The task is to find which of 10 films with (100) faces that contain nitrogen has an electron affinity of 3.3 eV, to within 0.1 eV. The electron affinity is calculated for one candidate at a time with HSE06@PBE in GPAW 26.7.0. The geometries used here are those obtained from an earlier relaxation with PBE.

Previous calculations provide the band gap for each candidate, as follows.

| candidate | crystal structure | film | band gap (eV) |
|---|---|---|---|
| Mg2SiSnN4(100) | I-4 | 4.7 Å | 1.69 |
| LiSiNO(100) | Pca2_1 | 5.2 Å | 4.75 |
| InAlN2(100) | Pna2_1 | 5.8 Å | 2.26 |
| GaAlN2(100) | Pca2_1 | 8.2 Å | 3.23 |
| YAl3N4(100) | C2/m | 14.8 Å | 2.21 |
| Al3As2N(100) | I-4m2 | 9.4 Å | 1.18 |
| LiNO2(100) | Imm2 | 9.9 Å | 4.55 |
| Cs2TeC2SN2(100) | – | 8 Å, Te at the surface | 4.34 |
| Ga2InN3(100) | Cmc2_1 | 5.0 Å | 2.10 |
| Al2GaInN4(100) | I-4 | 9.2 Å | 1.37 |

Earlier results for films with (100) faces that contain nitrogen show that those with a larger band gap mostly have a smaller electron affinity. This guides the choice of candidates.

1. We began with Cs2TeC2SN2(100), which gives 1.4 eV.
2. This is below the target, so a crystal with a smaller band gap was chosen next: Mg2SiSnN4(100), whose band gap is 1.69 eV. It gives 3.5 eV.
3. From the last two results, a linear estimate puts the target at a band gap of roughly 1.94 eV. Among those left, Ga2InN3(100) is nearest with 2.10 eV. It yielded 4.6 eV.
4. Ga2InN3(100) went the wrong way, against the expected trend. Evidently the band gap does not decide the matter alone. Since the value is too high, the search moves to a larger band gap and takes GaAlN2(100) (3.23 eV), which yields 3.3 eV.

This crystal meets the requirement, and no further candidates need checking.